This search determines which of 8 crystals of four elements reaches a band gap of 0.4 eV within 0.1 eV. The band gap is obtained with WC in FLEUR MaX-R8.1, for one candidate per run. Structures used in these calculations had been relaxed with PBE. For guidance, the previously known mean atomic mass of each candidate is listed.

| candidate | structure | mean atomic mass (u) |
|---|---|---|
| Al4SbAs2P | Amm2 | 51.3 |
| SrCaSn2O6 | Fm-3m | 46.1 |
| Ba2ZnOsO6 | Fm-3m | 62.6 |
| W2MoSi5Ge | Cm | 75.2 |
| ScGa2InO6 | Cm | 39.5 |
| AlInSbAs | P3m1 | 84.6 |
| ZrVMo2Si4 | Pmm2 | 55.8 |
| AlInCu2Se4 | P-3m1 | 73.1 |

Among crystals of four elements, a higher mean atomic mass has mostly gone with a smaller band gap in earlier results. The next candidate is chosen on this basis. The first candidate is ScGa2InO6. Its band gap is 1.8 eV. Above target. Selecting a higher mean atomic mass: AlInCu2Se4, mean atomic mass 73.1 u, result 0.4 eV. The result agrees with the target of 0.4 eV within the tolerance. This crystal is therefore the one sought, found after two runs.